Using GPAW 26.7.0 with revPBE, we search for the biaxial strain in the (0001) plane at which the band gap of HfSiC2 (P3m1) equals 1.374 eV within 0.030 eV. Calculations can only be run at the following settings: -1.6, -0.8, 0, +0.8 and +1.6 %.

A first run at 0 % yields 1.224 eV. Since the value is too low and one run cannot indicate the direction, we try -0.8 % next. This gives 1.089 eV. From a straight line through the two most recent points, the target lies near +0.89 %. At +0.8 %, the nearest available setting, the result is 1.360 eV. The target of 1.374 eV is met within the tolerance, and the search ends here.